## A wanted in-plane stress for ZrMoN2 (P-6m2): finding the right biaxial strain in the (0001) plane

The task is to find the biaxial strain in the (0001) plane at which ZrMoN2 (P-6m2) has an in-plane stress of −8.35 GPa, within 0.80 GPa. For this, calculations are made with PBE in VASP. The choice of settings is limited, since a run can be set up only at -1.5, -0.75, +0.75 and +1.5 %.

The first run is made at −0.75 %, and a value of −4.33 GPa is obtained. The result obtained so far is too high. This can be corrected by using the fact that more stretching needs more tensile stress. On that basis −1.5 % is chosen, giving −8.87 GPa. This is within the tolerance, so the search is complete.